Screening crystals of space group I4mm by their volume per atom

Which of these 12 crystals of space group I4mm has a volume per atom of 41.63 Å³, within 0.50 Å³? The volume per atom is calculated for one candidate at a time with PBEsol in VASP.

For guidance, here is the known mean atomic mass of each candidate.

| candidate | mean atomic mass (u) |
|---|---|
| CaIn2SiGe | 74.09 |
| InAuSi | 113.29 |
| SrLaCuO4 | 50.58 |
| TaNb2CN2 | 67.80 |
| GaAgSn | 98.77 |
| WSnO5 | 54.65 |
| Cs2SnI5Br | 122.10 |
| Ti4V4Mn4Fe3Co | 52.59 |
| ScNiPtSi2 | 70.98 |
| In2Ag3Sn2 | 112.95 |
| BaCaRuO4 | 48.92 |
| CaLaAlO4 | 38.57 |

We can use a trend seen before in crystals of space group I4mm: a higher mean atomic mass mostly comes with a larger volume per atom. It points to the next candidate. For InAuSi, the first candidate, the calculation gives 19.07 Å³. The last result sits below the target. Next comes Cs2SnI5Br, with its higher mean atomic mass of 122.10 u, and it gives 41.93 Å³. This is the crystal we were looking for, so the search stops here.